# Finding a crystal with a chosen electron affinity among films with (11-20) faces

This section searches 15 films with (11-20) faces for one with an electron affinity of 3.503 eV. A deviation of 0.060 eV is allowed. Each candidate is calculated separately with PBE+D3(BJ) in CP2K. The crystal structures had been relaxed with PBEsol before these calculations. The table below lists the band gap of each candidate. These values come from earlier calculations.

| candidate | crystal structure | film | band gap (eV) |
|---|---|---|---|
| Al4SbAsP2(11-20) | R3m | 10.0 Å | 0.39 |
| MgZnO2(11-20) | – | 8 Å, Zn at the surface | 1.97 |
| ZnCdHgTe3(11-20) | P3m1 | 6.7 Å | 1.52 |
| Zn2SeS(11-20) | R3m | 5.8 Å | 2.20 |
| Ga2InAs2P(11-20) | P3m1 | 8.1 Å | 1.13 |
| AlGaO3(11-20) | R3c | 4.9 Å | 2.05 |
| InCuSe2(11-20) | P3m1 | 6.1 Å | 0.58 |
| GaInSbP(11-20) | R3m | 4.2 Å | 1.52 |
| Al4InP5(11-20) | R3m | 5.9 Å | 0.47 |
| SiC3(11-20) | R3m | 5.6 Å | 0.43 |
| AlBiO3(11-20) | R-3 | 10.1 Å | 2.49 |
| HgZnTe2(11-20) | R3m | 6.7 Å | 1.12 |
| ZnS(11-20) | wurtzite | 7.6 Å | 2.80 |
| La2SeO2(11-20) | P-3m1 | 8.1 Å | 2.15 |
| In2PN(11-20) | P3m1 | 7.6 Å | 0.69 |

Among films with (11-20) faces, a larger band gap mostly goes with a smaller electron affinity. This is known from earlier results. It helps us choose the next candidate. First, Ga2InAs2P(11-20) is calculated. The result is 3.913 eV. This result is too high. So the next candidate should have a larger band gap. I chose ZnCdHgTe3(11-20), with a band gap of 1.52 eV. It gives 3.532 eV. This crystal meets the target. No further candidates need to be checked.